The task is to find which of 9 crystals of space group Pm-3m has a density of 7.197 g/cm³, to within 0.300 g/cm³. Calculations with PBEsol+D4 in VASP 6.6.1 give the density of one candidate at a time.

We already know the mean atomic mass of every candidate and list it below.

| candidate | mean atomic mass (u) |
|---|---|
| Hf | 178 |
| Sr3SnO | 80 |
| As | 75 |
| Se | 79 |
| Ce3CoBr3 | 103 |
| Ga | 70 |
| K | 39 |
| Au | 197 |
| Sb | 122 |

For crystals of space group Pm-3m, earlier results link a higher mean atomic mass to a higher density in most cases, and the search relies on this link. We begin with K and obtain 0.882 g/cm³. That is too low, so the next candidate has a higher mean atomic mass: Ce3CoBr3, at 103 u. It gives 6.386 g/cm³. The last two results, joined by a straight line, reach the target at a mean atomic mass of about 112 u. Next comes Sb, the closest left at 122 u, which gives 7.160 g/cm³. This crystal fits the target of 7.197 g/cm³, and the search concludes after three runs in total.